Which of 8 crystals that contain niobium has a density of 8.03 g/cm³, within 0.20 g/cm³? Candidates are calculated one at a time, using PET-MAD-S 1.6 in UPET 0.3.1.

The table below gives the known mean atomic mass of each candidate.

```
candidate    structure  mean atomic mass (u)
NbV2Si6           C2/m                  40.4
Nb3Ga2          P4/mbm                  83.6
ZrNbO4           P-4m2                  41.4
Ta2Nb3N5         P-6m2                  71.1
NbPtIrRu          P4mm                 145.3
NbWCN           Pmn2_1                  75.7
TaNb3Bi2As2         Cm                 128.4
TaNb4C5           Amm2                  61.3
```

Earlier results cover crystals that contain niobium. In these, the density is mostly higher where the mean atomic mass is higher. The search uses this as a guide.

The opening candidate, NbWCN, yields 11.69 g/cm³. The value lies above the target. A candidate with a lower mean atomic mass is needed. NbV2Si6, at 40.4 u, gives 5.11 g/cm³. The linear estimate calls for a mean atomic mass near 56.1 u. The closest remaining candidate is TaNb4C5, with 61.3 u. The result is 8.73 g/cm³. The result exceeds the target. So the search moves to a lower mean atomic mass, picking ZrNbO4 (41.4 u). The result is 6.33 g/cm³. The search ends without a match. Based on the results so far and the rule that guided the search, the wanted crystal should have a mean atomic mass between 41.4 u and 61.3 u. No untried candidate falls in that range. The closest result was that of TaNb4C5, at 8.73 g/cm³.